### A crystal among crystals that contain boron with the target formation energy

To find which of 11 crystals that contain boron has a formation energy within 0.08 eV/atom of -2.96 eV/atom, I calculated the candidates in turn with PBEsol, using Quantum ESPRESSO. For guidance I used the known mean atomic mass of each candidate, given in this table.

```
candidate     structure  mean atomic mass (u)
GaBSbN           Pmn2_1                    54
Sc3B5N8              Cm                    19
InB2P3            I-4m2                    38
Ga2BSbAs2         I-4m2                    70
VZn2BO6              R3                    29
AlIn3B2Sb3P3       P31m                    71
Ti2BC            P2_1/m                    30
Ga2B3P5            Imm2                    33
AlIn4BN6           P3m1                    48
NaLiB2F8           Amm2                    17
TaNbB2             Amm2                    74
```

For crystals that contain boron, previous results suggest that a higher mean atomic mass tends to mean a higher formation energy, and I picked candidates accordingly.

I started with Ga2B3P5, whose formation energy came out at -0.25 eV/atom. That was too high. I tried Sc3B5N8 next, with a mean atomic mass of 19 u, which is lower, and found -1.16 eV/atom. The result exceeded the target, and a candidate with a lower mean atomic mass was chosen, NaLiB2F8 at 17 u. This gave -2.95 eV/atom. That makes this the crystal I was after, matching -2.96 eV/atom closely enough.